A search over crystals that contain gallium for a given minimum direct gap

Among 14 crystals that contain gallium, I looked for one with a minimum direct gap of 1.16 eV to within 0.10 eV. The calculations were done with LDA in VASP 6.6.1, one candidate at a time.

Here is the formation energy of each candidate, as known from earlier calculations:

| candidate | structure | formation energy (eV/atom) |
|---|---|---|
| GaIn2AsP2 | P3m1 | -0.251 |
| AlGaAg2Te4 | I-4 | -0.251 |
| GaIn2BiO6 | R3 | -1.871 |
| YAlGa2N4 | P2/m | -0.946 |
| Al3GaSe6 | R3 | -0.727 |
| Ga4AsP3 | Pmm2 | -0.385 |
| YGaBiN3 | P3m1 | -0.533 |
| Ba2ScGaO4F2 | I4/mmm | -3.375 |
| Ga2BP3 | Cc | -0.326 |
| AlGa2P3 | Cc | -0.476 |
| AlGa2Ag3O6 | C2/m | -1.809 |
| AlGaO3 | R3c | -2.866 |
| AlGa2In2N5 | R3m | -0.392 |
| AlGaIn4N6 | P3m1 | -0.472 |

For crystals that contain gallium, earlier results suggest that the formation energy and the minimum direct gap mostly move in opposite directions: a higher formation energy tends to mean a smaller minimum direct gap. I chose the candidates with this in mind. Starting with AlGaIn4N6, the result was 0.37 eV. The result lies below the target. The next candidate was YAlGa2N4, with a lower formation energy of -0.946 eV/atom, and it gave 1.44 eV. A straight line through the last two results puts the target at a formation energy of about -0.822 eV/atom. Of the candidates left, Al3GaSe6 comes nearest, at -0.727 eV/atom, and it gave 0.85 eV. To answer your question: we did not find a match. The rule guiding the search, together with what we have computed, puts the formation energy of the wanted crystal somewhere from -0.946 eV/atom to -0.727 eV/atom. None of the candidates we have not yet tried lies in that window. The nearest result was that of YAlGa2N4, with 1.44 eV.